Calculations with PBEsol in Quantum ESPRESSO are run on 13 crystals that contain ruthenium, one after the other, until one has a formation energy of -0.23 eV/atom within 0.04 eV/atom. Earlier calculations provide the mean nearest-neighbour distance for all candidates. They are listed here.

| candidate | mean nearest-neighbour distance (Å) |
|---|---|
| ScZr3Ru4 (Im-3m) | 2.78 |
| YRhRu2Si2 (Cmmm) | 2.52 |
| Nb2CuRu (P4/mmm) | 2.71 |
| YMgRu (Cmcm) | 2.75 |
| TaNbRu2O8 (Immm) | 1.99 |
| Mn6PdRu (P-6m2) | 2.41 |
| VRu (CsCl type) | 2.57 |
| NbRu2Mo (P4/mmm) | 2.73 |
| Nb4VRuN6 (P3m1) | 2.13 |
| Ru3PbO8 (C2/m) | 1.96 |
| RhRu (C2) | 2.63 |
| CoNiRuGe6 (P3m1) | 2.43 |
| Ru4GeP (P4mm) | 2.32 |

Earlier data on crystals that contain ruthenium show a trend. A larger mean nearest-neighbour distance mostly comes with a higher formation energy.

A first calculation on Nb2CuRu gives -0.02 eV/atom. The result exceeds the target. We move to RhRu, with a smaller mean nearest-neighbour distance of 2.63 Å, and get 0.01 eV/atom. The result for RhRu moved away from the target, against the rule of thumb. The mean nearest-neighbour distance is not all that counts. The search continues. To bring the value down, a crystal with a smaller mean nearest-neighbour distance is chosen. This is YRhRu2Si2 (2.52 Å), which gives -0.81 eV/atom. Drawing a straight line through the last two results gives a mean nearest-neighbour distance near 2.60 Å. Next is VRu, with 2.57 Å. It gives -0.22 eV/atom. This crystal is the one that was looked for.